Target: a formation energy of -1.911 eV/atom (within 0.100 eV/atom) among 10 crystals of space group P2/m. Candidates are calculated one at a time with PBE using SIESTA. Earlier calculations give the mean nearest-neighbour distance of each candidate, listed below.

| candidate | mean nearest-neighbour distance (Å) |
|---|---|
| Hf2TiWN4 | 2.1974 |
| Ca4SnPbO8 | 2.2361 |
| Zr2HfN3 | 2.2768 |
| CaLuAl4Ge4 | 2.6389 |
| AlCd2AgO4 | 2.1390 |
| Ba2Mg3Zr2Co2 | 2.8245 |
| SrLuAl4Ge4 | 2.6515 |
| ZrHf3O8 | 2.1014 |
| Nb2O5 | 1.9348 |
| CoNiRu2Si8 | 2.3428 |

In earlier results for crystals of space group P2/m, those whose mean nearest-neighbour distance is larger mostly have a higher formation energy. The selection follows this rule, restricted to crystals of space group P2/m.

1. CaLuAl4Ge4 comes first and gives -0.383 eV/atom.
2. Above target, so a smaller mean nearest-neighbour distance is needed. Zr2HfN3, at 2.2768 Å, gives -1.973 eV/atom.

This crystal is the one sought, and the search ends after two runs.